Calculations with MACE-MPA-0, run in MACE, were used to find the strain along [11-20] under uniaxial stress that brings the volume per atom of Ge3Sn (R3m) to 26.013 Å³, allowing a deviation of 0.008 Å³. Calculations for this entry are available only at -1.5, -1, -0.5 and 0 %.

At 0 %, the starting point, the calculation yields 26.180 Å³. The value so far is too high, and since stretching a crystal usually gives it more volume, the next setting to try is −1 %, which gives 26.071 Å³. A linear estimate from the last two results puts the target near −1.53 %, so the next run is at −1.5 %, the closest setting available, and gives 26.018 Å³. The value is close enough to the target of 26.013 Å³, which ends the search after three runs.

All runs from the steps above are collected in the table below, kept in the order in which they were done.

| strain (%) | volume per atom (Å³) |
|---|---|
| 0 | 26.180 |
| −1 | 26.071 |
| −1.5 | 26.018 |